# Screening of crystals that contain potassium for a target minimum direct gap

Among 10 crystals that contain potassium, the aim was to find one with a minimum direct gap of 3.741 eV within 0.300 eV. The minimum direct gap was calculated for one candidate at a time with GLLB-SC in GPAW. All crystal structures had been relaxed with PBEsol before these calculations. For all candidates, the mean atomic mass had been determined previously. The values are listed below.

```
candidate         structure  mean atomic mass (u)
K2O            antifluorite                    31
K2TaVO6                Amm2                    41
KTe                   P-62m                    83
K2NbSbO6             P4/mmm                    39
K2S                P6_3/mmc                    37
K3As                  Fm-3m                    48
KMgF3      cubic perovskite                    24
KCNO                    R3m                    20
K3As               P6_3/mmc                    48
K2PdC2                P-3m1                    42
```

Earlier results for crystals that contain potassium had shown a tendency for those with a higher mean atomic mass to have a smaller minimum direct gap, and the search made use of this. A first calculation for K3As (P6_3/mmc) yielded a minimum direct gap of 2.165 eV. The value was below the target. A crystal with a lower mean atomic mass, K2TaVO6 at 41 u, was calculated next and yielded 3.880 eV. This value agreed with the target of 3.741 eV within the tolerance, and the crystal was taken as the one sought.